We looked for the strain along [010] under uniaxial stress that brings the uniaxial stress of Ti2V2Si3Ge (Pm) to −1.90 GPa, with a tolerance of 0.40 GPa, using r2SCAN in VASP. The runs were limited to -2, -1, +1 and +2 %, so no other settings were available to us.

The first run, at +1 %, gives 1.93 GPa. Our current value is too high. From physics we expect that more stretching needs more tensile stress. Following that, we chose −2 %, and it gave −4.03 GPa. From a straight line through the last two runs we expect the target at about −0.9 %. The nearest setting is −1 %, giving −1.98 GPa. With −1.98 GPa at −1 %, the target is met. Altogether this took three runs.